This search looks for the biaxial strain in the (0001) plane at which the density of states near the Fermi level of Re (hcp) comes to 0.703 states/eV per atom, to within 0.003 states/eV per atom. r2SCAN calculations, run in the unnamed plane-wave code. Only -2.4, -1.2, 0, +1.2 and +2.4 % are open for calculation.

The starting run, at 0 %, yields 0.742 states/eV per atom. Above target. One run does not show which way to go, so +1.2 % is tried next: 0.811 states/eV per atom. A straight line through the last two runs reaches the target near -0.7 %. Nearest available setting -1.2 % gives 0.705 states/eV per atom. That meets the target of 0.703 states/eV per atom within tolerance. Search closed after three runs.